Which of 11 point defects in crystals that contain selenium has a change in volume per atom of 2.6 %, within 0.2 %? To answer this, the change in volume per atom was calculated for one candidate at a time with rev-vdW-DF2 in VASP. The distance to the site's neighbours of each candidate, known from earlier calculations, is listed in the following table.

```
candidate     crystal structure                                                              defect  mean distance to neighbours (Å)
ZrTiSeS3                   P3m1                                          Cl-doped, cell of 24 atoms                            2.639
Ge3SnTeSe3                   Pm                                                             8.33% P                            2.450
NbWSe3S                    P3m1                                                            4.17% As                            2.559
BiSbTe2Se                   R3m                                          Hf-doped, cell of 35 atoms                            2.817
NbWTeSe3                   P3m1  Sb-doped, −1% biaxial strain in the (0001) plane, cell of 24 atoms                            2.771
Bi2Te2Se                   P2/m                                                               25% I                            3.397
ZrWTe2Se2                  P3m1                                           V-doped, cell of 24 atoms                            2.663
BiSbTeSe2                    Cm                                           S-doped, cell of 30 atoms                            2.750
Ge2Sb4Te5Se3                 Pm                                          Sn-doped, cell of 28 atoms                            3.030
ZrHfSe4                   P-3m1                                          Br-doped, cell of 36 atoms                            2.841
Nb2W2SeS7                  P3m1                                                            14.3% Sb                            3.012
```

Among point defects in crystals that contain selenium, a larger distance to the site's neighbours has mostly gone with a larger change in volume per atom in earlier results, and the choice of candidates follows this trend.

Calculation starts with Br-doped ZrHfSe4, which gives 0.0 %. Below target. Next is Sn-doped Ge2Sb4Te5Se3, chosen for its larger distance to the site's neighbours (3.030 Å), with the result −0.7 %. The result for Sn-doped Ge2Sb4Te5Se3 moved away from the target, contrary to the rule of thumb, so the distance to the site's neighbours is evidently not all that counts. Since the value falls short, a candidate with a larger distance to the site's neighbours comes next. That is Bi2Te2Se with 25% I (3.397 Å), which gives 2.5 %. Because this result lies within the tolerance, this crystal is the one sought, identified after three runs.